**Matching a wanted minimum direct gap among crystals of space group R3m that contain selenium**

Which of 10 crystals of space group R3m that contain selenium has a minimum direct gap of 0.79 eV, within 0.04 eV? To find out, the minimum direct gap is calculated with r2SCAN in VASP, one candidate at a time. These calculations start from structures that had already been relaxed with r2SCAN+D3(BJ). The mean atomic masses of all candidates are known from the start:

```
candidate    mean atomic mass (u)
HfSeS                        96.5
ZrSe2                        83.1
MoSe2                        84.6
Bi2Sb2Te5Se                 137.8
GaInSeS                      73.9
Ga2SeS                       62.6
GaInTeSe                     97.8
WMo3Se4S4                    76.3
SeCO                         35.7
MoTeSe                      100.8
```

A pattern from earlier results for crystals of space group R3m that contain selenium helps here: those whose mean atomic mass is higher mostly have a minimum direct gap that is smaller.

Calculated first, WMo3Se4S4 yields a minimum direct gap of 1.60 eV. That is too high, so the next candidate should have a higher mean atomic mass: MoTeSe, at 100.8 u. It gives 1.38 eV. The value is above the target, so the next choice is Bi2Sb2Te5Se, with a higher mean atomic mass of 137.8 u, and it gives 0.47 eV. Across three runs, the results and the guiding rule narrowed the likely mean atomic mass of the wanted crystal to between 100.8 u and 137.8 u. Yet the list of untried candidates holds none in that range. The search therefore closes with Bi2Sb2Te5Se as the closest result, at 0.47 eV.